Finding the biaxial strain in the (0001) plane that gives LaLuO3 (P3m1) a target density

We want to find the biaxial strain in the (0001) plane at which LaLuO3 (P3m1) has a density of 8.008 g/cm³, to within 0.010 g/cm³, using MACE-MPA-0 in MACE 0.3.16. Runs are only possible at the following settings: -1.2, 0, +1.2 and +2.4 %.

The search begins at 0 %, where the value is 8.190 g/cm³. Our current value is too high. Physics points the way here: stretching a crystal usually lowers its density. Following that, we moved to +2.4 % and obtained 8.010 g/cm³. That is close enough to the target of 8.008 g/cm³, and no further runs are needed.